For TaNbAl12Mo2 (Pmmm), which strain along [100] under uniaxial stress gives a volume per atom of 15.130 Å³ within 0.008 Å³? Calculations with PBEsol in VASP 6.6.1 answer this. Runs are possible at -3.6, -2.4, -1.2 and 0 % only.

The first run is at 0 %. It gives 15.238 Å³. Current result: too high. From physics, stretching a crystal usually gives it more volume. So the search moves to -2.4 %. Result: 15.128 Å³. The target was 15.130 Å³. This result is within the tolerance, so the search stops.